### Selecting films that contain sulfur by minimum direct gap

The task is to identify which of 12 films that contain sulfur has a minimum direct gap within 0.07 eV of 2.34 eV, calculating the minimum direct gap with PBEsol in VASP for one candidate at a time.

For each candidate, the mean nearest-neighbour distance is known from earlier calculations:

```
candidate          crystal structure    film  mean nearest-neighbour distance (Å)
Zn3SeS2(11-20)                   R3m   7.7 Å                                2.290
SiS2(110)                      I-42d  13.3 Å                                2.100
Pb2TeS(010)                     C2/m  17.6 Å                                2.864
MgCdS2(11-20)                    R3m   8.1 Å                                2.417
SnPb4Se3S2(11-20)               R-3m   4.2 Å                                2.719
Be4CdSe2S3(11-20)                R3m   3.6 Å                                2.075
LaCuSO(100)                   P4/nmm   7.9 Å                                2.253
YCuSO(11-20)                     R3m   7.6 Å                                2.138
KCuS2(100)                      Cmcm   5.4 Å                                2.388
ZnS(10-10)                  wurtzite   6.6 Å                                2.243
Ga4CdSb4S(11-20)                 R3m   6.4 Å                                2.557
TlS(101)                      I4/mcm  10.2 Å                                2.605
```

Earlier results for films that contain sulfur show that those with a larger mean nearest-neighbour distance mostly have a smaller minimum direct gap. This guides the choice of candidates.

First, Ga4CdSb4S(11-20) is calculated. Its minimum direct gap is 0.46 eV.

Too low. Next is Be4CdSe2S3(11-20), whose mean nearest-neighbour distance is smaller at 2.075 Å. Result: 3.26 eV.

From a straight line through the last two points, the target lies at a mean nearest-neighbour distance of about 2.233 Å, so ZnS(10-10), the nearest remaining candidate at 2.243 Å, is next and gives 2.38 eV.

This is the crystal the search was looking for.